Dependence of the lattice parameter a of CoNi4Si10 (I4/m) on the pressure

Calculations with PBEsol, performed in GPAW, are used to find the pressure at which CoNi4Si10 (I4/m) has a lattice parameter a of 8.334 Å, allowing a deviation of 0.007 Å. Calculations are available only at the settings 0, 2.5, 5 and 10 GPa.

Starting at 0 GPa, the calculation produces 8.469 Å. The value so far is too high. Since pressure usually shortens the lattice parameters, the next run used 5 GPa, which gave 8.396 Å. A linear estimate from the last two results places the target near 9.2 GPa. The closest setting that can be used is 10 GPa, and it yields 8.334 Å. This is close enough to the target of 8.334 Å, and the search stops.